**Finding the biaxial strain in the (001) plane that gives SiGeN2O (Cm) a target minimum direct gap**

We determine the biaxial strain in the (001) plane at which the minimum direct gap of SiGeN2O (Cm) reaches 3.75 eV within 0.01 eV, using PBEsol calculations in Quantum ESPRESSO. Runs are available at -1.5, -1, -0.5 and 0 % and at no intermediate values.

We start at 0 % and obtain 3.55 eV. Starting from the outermost setting produced a result that was too low. This leaves one side of the range, and -0.5 % is tried next, giving 3.61 eV. Linear estimation from the last two points suggests about -1.67 %, so -1.5 % is run next, yielding 3.75 eV. This lies within the tolerance of the target, so the search ends after three runs.